For Sb4Te5Se (R-3m), the aim was to find the biaxial strain in the (001) plane at which the density reaches 6.62 g/cm³, to within 0.01 g/cm³. The calculations were made with LDA in CP2K. As it stands, we can compute results at -2.25, -1.5, -0.75 and 0 % and at no other settings.

The first run, at 0 %, gave 6.58 g/cm³.

It is known that stretching a crystal usually lowers its density. As the value was too low, the next run used -0.75 %, and the result was 6.62 g/cm³. With this result the target is met within the tolerance, after two runs.